This search determines the strain along [0001] under uniaxial stress that gives La2LuY3O9 (P3m1) a minimum direct gap of 4.439 eV within 0.006 eV. Each run is an r2SCAN calculation in GPAW. Only the following settings can be computed: -3.6, -2.4, -1.2 and 0 %.

Starting at 0 %, the result is 4.554 eV.

The first run used the setting at one end of the range. Its value was too high. Only settings on one side are left, so -1.2 % is next. It gives 4.516 eV.

The last two runs define a straight line that meets the target at about -3.6 %. Running at the nearest available setting, -3.6 %, gives 4.436 eV.

This is within the tolerance, and the search ends here.